Tuning the lattice parameter a of ZnSnO2 (Pm) by pressure

At which pressure does ZnSnO2 (Pm) reach a lattice parameter a of 4.6753 Å, within 0.0100 Å? We answer this with PBE+D3(BJ) calculations in VASP 6.6.1. The available settings are 0, 4, 8, 12 and 16 GPa, and runs are limited to these.

We start at 12 GPa and obtain 4.5671 Å. So far the result is too low. Given that pressure usually shortens the lattice parameters, 8 GPa is the natural next step, and it gives 4.6126 Å. Next, a linear estimate: about 2.5 GPa. The nearest available setting is 4 GPa, and it gives 4.6790 Å. With 4.6790 Å at 4 GPa, the target of 4.6753 Å is met after three runs.